Finding the biaxial strain in the (001) plane at which In2SiGeO7 (Cm) reaches a target band gap

We wanted to find the biaxial strain in the (001) plane at which the band gap of In2SiGeO7 (Cm) came to 4.123 eV, within 0.020 eV, and answered this with HSE06@PBE calculations in GPAW 26.7.0. We took the crystal structures as previously relaxed with r2SCAN. The available settings were -1.5, 0, +1.5 and +3 %, and no calculations were made between or beyond them.

The first run, at 0 %, gave 4.234 eV. Too high, but one run alone did not reveal which way to move. A run at +1.5 % followed and gave 4.125 eV. This was within the tolerance of the target, and the search ended after two runs.